**Picking one of the crystals that contain selenium by its effective electron mass**

We search 15 crystals that contain selenium for an effective electron mass of 0.87 mₑ. The tolerance is 0.03 mₑ. Candidates are calculated one at a time with PBE in CP2K.

For each candidate, earlier calculations provide the minimum direct gap. These values are collected below.

```
candidate    structure  minimum direct gap (eV)
CdPbSe2          P-4m2                     1.12
WSe3            P4/ncc                     0.60
CdPbSe2            R3m                     1.50
ZrHfSe4         I4_1/a                     0.71
K6NbPSe8            R3                     1.71
CdSe          wurtzite                     0.52
Li6Hf2Se7         C2/c                     1.57
Li8Se3O          Pm-3m                     2.46
ScAlGaInSe6         R3                     0.81
MgCd2HgSe4        Pmm2                     0.42
Si3GeP4SeO          P1                     1.24
SnPb4Te2Se3        R3m                     0.33
Sc2Sn2Se5           Cm                     1.16
Zn6Hg2SeS7        P3m1                     0.73
NaPSeS             R3m                     1.17
```

We know something from earlier results. In crystals that contain selenium, the effective electron mass is mostly larger when the minimum direct gap is larger. The search uses this.

The first candidate is SnPb4Te2Se3. Its effective electron mass comes out as 0.12 mₑ. Too low. The next choice is Li6Hf2Se7, whose minimum direct gap is larger, at 1.57 eV. Its result is 1.26 mₑ. The linear estimate from the last two results is a minimum direct gap of about 1.15 eV. Among the remaining candidates, Sc2Sn2Se5 is nearest, with 1.16 eV. The result is 0.89 mₑ. This is the crystal we wanted. No further candidates are needed.